The aim is to find the share of Al replaced by Ga that brings the band gap of AlAgTeSe (I2_12_12_1) to 0.309 eV, within 0.030 eV. Each run is an LDA calculation in GPAW 26.7.0. Structural relaxation was done beforehand, with PBEsol. For reference, the available settings are 0, 25, 50 and 75 %, and no others.

The first run, at 25 %, gives 0.632 eV.

This is too high. One run does not show which way to go, so a second run is made at 0 %. It gives 0.855 eV.

The last two points define a straight line that meets the target at about 61 %. At 50 %, the closest available setting, the value is 0.494 eV.

A straight line through the last two runs reaches the target at about 76 %. The nearest available setting is 75 %, which gives 0.291 eV.

The value is now close enough to 0.309 eV, and the search ends after four runs.